Here is our question. At which strain along [100] under uniaxial stress does the minimum direct gap of AlGa2Sb3 (Imm2) reach 0.406 eV, within 0.004 eV? We answer it with PBEsol calculations in VASP. Keep in mind that only a few settings are available. They are -3, -2, -1 and 0 %.

At 0 %, the first calculation yields 0.446 eV.

The first run sat at one end of the range of settings, and its result came out too high. That leaves settings on one side only. The next run, at -2 %, gives 0.408 eV. This is within the tolerance. So the search stops here.